### Target band gap in crystals of space group Pa-3 that contain oxygen

Which of 11 crystals of space group Pa-3 that contain oxygen has a band gap within 0.200 eV of 5.475 eV? Candidates are calculated one by one with r2SCAN in the unnamed code. The following values of the volume per atom come from earlier calculations on the candidates.

| candidate | volume per atom (Å³) |
|---|---|
| SnO2 | 11.060 |
| GeO2 | 8.617 |
| MgO2 | 9.414 |
| ZnO2 | 9.641 |
| IrO2 | 9.689 |
| TaO2 | 10.695 |
| SiO2 | 7.310 |
| HgO2 | 13.780 |
| NbO2 | 10.753 |
| WO2 | 10.227 |
| AlHO2 | 6.721 |

The candidates are crystals of space group Pa-3 that contain oxygen. For such crystals of space group Pa-3 that contain oxygen, earlier results link a larger volume per atom with a smaller band gap in most cases. The choice relies on this link.

The search starts with ZnO2, which gives 2.882 eV. Since the value is below the target, a crystal with a smaller volume per atom is chosen next. This is SiO2 (7.310 Å³), which gives 5.374 eV. With this result the target of 5.475 eV is met, and the search stops after two runs.